The task is to find the thickness of a film with (010) faces that brings the minimum direct gap of AlTlAsP (Pm) to 0.892 eV. A deviation of up to 0.020 eV is accepted. We use PBE in VASP 6.6.1. We can compute results at 6.2, 10.4, 14.6 and 18.7 Å, and at no other setting.

The first run, at 18.7 Å, gives 0.635 eV. The search started from an extreme setting. That run gave a value that was too low. All remaining settings therefore lie on one side. The next choice was 10.4 Å, which gave 0.903 eV. The value falls within the tolerance. The search took two runs in all.